At which share of Sn replaced by C does the mean nearest-neighbour distance of Sn (diamond) come to 2.8066 Å, within 0.0600 Å? Calculations with PBEsol in the unnamed code answer this. The settings that can be run are 0, 12.5, 50, 87.5 and 100 %, and nothing in between.

We start at 87.5 % and obtain 1.7046 Å. This is too low, and a single run does not show which way to go, so a second run is made at 100 %. It gives 1.5389 Å. Taking a straight line through the last two points, the target falls at about 4 %. Running at the nearest setting, 0 %, gives 2.8320 Å. That is close enough to 2.8066 Å to lie within the tolerance, so the search stops after three runs.